Finding the pressure that gives B2SbAs (P-4m2) a chosen band gap

Using PBEsol in Quantum ESPRESSO, we search for the pressure at which the band gap of B2SbAs (P-4m2) comes to 0.715 eV, allowing a deviation of 0.004 eV. We can run the calculation only at 0, 4, 8 and 12 GPa.

The search opens with a run at 0 GPa. It yields 0.741 eV.
With the first run at the outermost setting and its value too high, all remaining settings lie on a single side. The calculation therefore continues with 8 GPa, which yields 0.685 eV.
A straight line through the two latest runs meets the target near 3.7 GPa. The closest setting on offer is 4 GPa. It returns 0.714 eV.
This lies within the tolerance, and the search ends after three runs.

The following table lists every run described above, in the order in which it was made.

| pressure (GPa) | band gap (eV) |
|---|---|
| 0 | 0.741 |
| 8 | 0.685 |
| 4 | 0.714 |